Sequential r2SCAN calculations in the unnamed plane-wave code are used to identify, among 13 crystals that contain hafnium, a crystal with a formation energy of −0.99 eV/atom within 0.10 eV/atom.

For guidance, the already known mean atomic mass of the candidates is tabulated below.

| candidate | structure | mean atomic mass (u) |
|---|---|---|
| ZrHf2Si4SnO16 | Immm | 38.97 |
| Y2HfSiO7 | Cm | 45.13 |
| HfTaNbN3 | I4mm | 82.39 |
| Zr2HfTiN4 | I-4m2 | 58.10 |
| HfNbC2 | I4_1/amd | 73.85 |
| ZrHf2SiO8 | Pmmm | 50.36 |
| HfMoPC | P3m1 | 79.36 |
| CsLaZrHfO6 | Cm | 63.75 |
| Sr2ZrHfO6 | Fm-3m | 54.09 |
| ZrHfO4 | C2/m | 55.62 |
| Hf4VC5 | R-3m | 82.50 |
| Hf2Ni3S2 | R-3m | 85.31 |
| HfMoSi | P-62m | 100.84 |

Earlier results for crystals that contain hafnium show that a higher mean atomic mass mostly accompanies a higher formation energy. This trend guides the choice of candidates.

1. The first calculation, for ZrHf2SiO8, yields −3.32 eV/atom.
2. The result is too low. Next is a crystal with a higher mean atomic mass: Hf4VC5, with 82.50 u. It gives −0.97 eV/atom.

This crystal meets the criterion. The search ends after two runs.